This section describes a search: at which biaxial strain in the (100) plane does the minimum direct gap of CaMgF4 (P4/mmm) come to 6.265 eV, within 0.003 eV? The calculations were done with PBE, using VASP. Only the settings -2, -1, 0, +1 and +2 % can be computed, and the search is restricted to these values.

Our starting point is −2 %, which gives 6.270 eV. Because the first run already sat at the end of the range and came out too high, every remaining setting lies on one side of it. We therefore continued with −1 % and obtained 6.257 eV. Neither −2 % nor −1 % gives a result within the tolerance, although the target of 6.265 eV lies between them and they are adjacent among the available settings. The closer of the two is −2 %, with 6.270 eV. Drawing a straight line between their results gives an estimate of about −1.6 % for the target.